At which strain along [100] under uniaxial stress does the mean nearest-neighbour distance of Pt2Si (I4/mmm) reach 2.4469 Å, within 0.0008 Å? This is answered with PBEsol calculations in the unnamed code. Calculations can be carried out only at the following settings: 0, +0.75, +1.5 and +2.25 %.

A first run at 0 % yields 2.4635 Å. With the first run at the end of the available range and its result too high, all remaining candidates lie on one side. +1.5 % is tried next and gives 2.4525 Å. A straight line through the last two runs reaches the target at about +2.26 %. The nearest available setting is +2.25 %, which gives 2.4468 Å. This is within the tolerance of the target, and the search ends.

For reference, the complete set of runs is collected here in the order they were made.

```
strain (%)  mean nearest-neighbour distance (Å)
0                                        2.4635
1.5                                      2.4525
2.25                                     2.4468
```